**Crystals that contain tin screened for a target transverse speed of sound**

We search 11 crystals that contain tin for a transverse speed of sound of 1.7 km/s, within 0.1 km/s. Each candidate needs its own calculation. These use SevenNet-l3i5 in SevenNet. The mean nearest-neighbour distance of each candidate was calculated earlier. The next table gives these values.

| candidate | mean nearest-neighbour distance (Å) |
|---|---|
| Si4Ge3SnC2 (Cm) | 2.0716 |
| CaSnBi2O6 (R-3) | 2.1821 |
| Sr2Li2AlSn (P6_3mc) | 3.1151 |
| GeSn (Pmma) | 2.5939 |
| TiMn2SnO6 (R3) | 2.0169 |
| La3SnO (Pm-3m) | 2.7445 |
| HgSiSnO (R3m) | 2.2621 |
| SiSn3O8 (C2) | 1.9076 |
| ZrHfSn2O8 (Pm) | 2.0627 |
| Si6SnC (P-42m) | 2.1419 |
| Sn3N4 (P6_3/m) | 2.0570 |

The choice is guided by earlier results for crystals that contain tin. In those, the mean nearest-neighbour distance and the transverse speed of sound mostly move in opposite directions. A larger mean nearest-neighbour distance therefore points to a lower transverse speed of sound. We start with La3SnO. The result is 1.5 km/s. We are below the target. Next is GeSn, with a smaller mean nearest-neighbour distance of 2.5939 Å. Its result is 1.6 km/s. This crystal meets the tolerance. The search ends after two runs.